We want to find the biaxial strain in the (100) plane at which the density of Bi2TeO6 (Cmce) reaches 8.507 g/cm³, within 0.020 g/cm³. We answer this with calculations using GAM in VASP. The runs are limited to -3, -2, -1 and 0 %.

We start at 0 %. The result is 8.380 g/cm³. It is known that stretching a crystal usually lowers its density. The current value is too low, so the next setting was −1 %. This run gave 8.497 g/cm³. So the target of 8.507 g/cm³ is met within the tolerance. It took two runs.